We search among 13 films with (11-20) faces for one with an ionisation energy of 5.72 eV within 0.07 eV, computing one candidate at a time with PBEsol in SIESTA.

The following table gives the band gap of the candidates, as obtained in earlier calculations.

```
candidate          crystal structure    film  band gap (eV)
In5As2P3(11-20)                  R3m   4.2 Å           1.72
SiSnC2(11-20)                    R3m  10.0 Å           0.33
ZnCdSe2(11-20)                   R3m   6.2 Å           1.90
In4As2PN(11-20)                  R3m  10.2 Å           0.45
Cs2PtC2(11-20)                 P-3m1   8.6 Å           0.87
Zn2SeS(11-20)                    R3m   5.8 Å           2.34
Hg5Te3Se2(11-20)                 R3m   9.0 Å           0.87
Ga2InSbAs2(11-20)               P3m1   4.3 Å           1.44
Li2NbBiO6(11-20)                 R-3   5.2 Å           1.13
LiInO2(11-20)                   R-3m   7.9 Å           1.33
KYS2(11-20)                     R-3m   6.1 Å           1.65
GaIn3N4(11-20)                   R3m   8.6 Å           0.50
Ga3SbAs2(11-20)                 P3m1   8.2 Å           0.86
```

Earlier results indicate that, among films with (11-20) faces, the ionisation energy is mostly higher when the band gap is larger. We let this guide the search.

1. The search opens with KYS2(11-20). Its ionisation energy is 3.93 eV.
2. Too low. Next comes Zn2SeS(11-20), with a larger band gap of 2.34 eV. We obtain 5.77 eV.

That is within the tolerance, so the search has found its crystal.